Which of 8 crystals that contain arsenic has a maximum zone-centre phonon frequency without LO shift of 262.85 cm⁻¹, within 20.00 cm⁻¹? The maximum zone-centre phonon frequency without LO shift is calculated for one candidate at a time with SevenNet-l3i5 in SevenNet.

The candidates, with their known mean atomic mass:

| candidate | structure | mean atomic mass (u) |
|---|---|---|
| AlCuSnAs2 | Pmmm | 71.82 |
| Li6AsPO8 | P23 | 17.22 |
| MgSiAs2 | Pna2_1 | 50.56 |
| Ga4AsP3 | P-4m2 | 55.84 |
| GaIn4As5 | R3m | 90.36 |
| Ta2AsP | P-6m2 | 116.95 |
| Al2InAs3 | P3m1 | 65.59 |
| MnFeAs2O6 | R3m | 35.66 |

In earlier results for crystals that contain arsenic, those with a higher mean atomic mass mostly showed a lower maximum zone-centre phonon frequency without LO shift. Candidates are chosen with this in mind.

The first calculation, of Ga4AsP3, yields 332.66 cm⁻¹.

To lower the result, Al2InAs3, with a higher mean atomic mass of 65.59 u, is calculated next: 340.02 cm⁻¹.

The result for Al2InAs3 moved away from the target, against the rule of thumb, so mean atomic mass is not the only factor. To lower the result, AlCuSnAs2, with a higher mean atomic mass of 71.82 u, is calculated next: 255.95 cm⁻¹.

It is thus the crystal sought, found after three runs.